**Biaxial strain in the (001) plane as a control parameter for the minimum direct gap of Si2GeN4 (Pm)**

This section determines which biaxial strain in the (001) plane brings the minimum direct gap of Si2GeN4 (Pm) to 3.455 eV within 0.007 eV, using PBEsol in VASP. All calculations start from structures relaxed beforehand with PBE. Calculations are available only at -2, -1, 0, +1 and +2 %.

A first calculation at -1 % yields 3.442 eV. This is too low, and a single run does not show which direction raises it, so a second run is made at +1 %. It gives 3.281 eV. This moved away from the target. The search therefore turns to the other side, at -2 %, which gives 3.477 eV. No available setting meets the tolerance. The results for -2 % and -1 %, which are neighbours, bracket the target of 3.455 eV without reaching it. Of the two, -1 % comes closest at 3.442 eV. Linear interpolation places the target at about -1.4 %.